The transverse speed of sound of 12 crystals that contain cadmium is calculated one candidate at a time, with Stillinger-Weber in LAMMPS, until one comes within 0.040 km/s of 2.468 km/s. The candidates and their known mean atomic mass are listed below.

| candidate | mean atomic mass (u) |
|---|---|
| ZnCd5SeS5 (P2) | 72 |
| ZnCdSeS (Pmm2) | 72 |
| ZnCd2S3 (Imm2) | 64 |
| ZnCd2Se2S (I-4m2) | 80 |
| Cd4TeSe2S (P1) | 96 |
| Zn5CdSeS5 (P3m1) | 57 |
| Zn2CdHgTe4 (I-4) | 119 |
| Cd2TeSe (R3m) | 108 |
| Cd2Hg2Te3Se (P3m1) | 136 |
| Cd4TeSeS2 (I-42m) | 90 |
| ZnCd3Te2S2 (Pm) | 90 |
| Zn6Cd6Te2SeS9 (P31m) | 70 |

The choice was guided by a trend found in earlier results for crystals that contain cadmium: where the mean atomic mass is higher, the transverse speed of sound is mostly lower.

Starting with ZnCd2S3, the calculated value is 2.703 km/s. This result is too high, so a crystal with a higher mean atomic mass is taken next: ZnCd2Se2S, with 80 u. It gives 2.492 km/s. As the result lies within the tolerance, the search ended with this crystal.